## Formation energy as a selection criterion for crystals of three elements

From a set of 12 crystals of three elements, a crystal with a formation energy of -1.821 eV/atom is sought, with a tolerance of 0.080 eV/atom. The formation energy is computed for one candidate at a time using HSE06+D3(BJ) in the unnamed code. Earlier calculations provide the mean nearest-neighbour distance for every candidate, as summarised in the following table.

```
candidate        mean nearest-neighbour distance (Å)
Sn4TeS7 (Fmm2)                                2.4253
Hf3SeS5 (R3)                                  2.5410
NbSO (Pm)                                     2.1569
SeCO (R3m)                                    1.3339
H3C4O (P2_1/c)                                1.1461
Si3GeS8 (I-42m)                               2.1419
SiGe3S8 (I-42m)                               2.1850
Ga2SeS4 (C2/m)                                2.2765
H3SeC4 (P2_1/c)                               1.2130
ZrTiS6 (Pm)                                   2.2755
SiGeO4 (I4_1/a)                               1.6563
Te3C4N5 (P-1)                                 1.5279
```

In earlier results for crystals of three elements, those with a larger mean nearest-neighbour distance have mostly shown a lower formation energy. The search makes use of this relation when selecting candidates.

1. The first calculation is carried out for SeCO and yields a formation energy of -0.281 eV/atom.
2. The value lies above the target. The search therefore moves to ZrTiS6, whose mean nearest-neighbour distance of 2.2755 Å is larger, and obtains -1.406 eV/atom.
3. Being above the target, this result points to a crystal with a larger mean nearest-neighbour distance. Hf3SeS5, whose mean nearest-neighbour distance is 2.5410 Å, gives -1.823 eV/atom.

This crystal is therefore the one sought, and the search ends after three runs.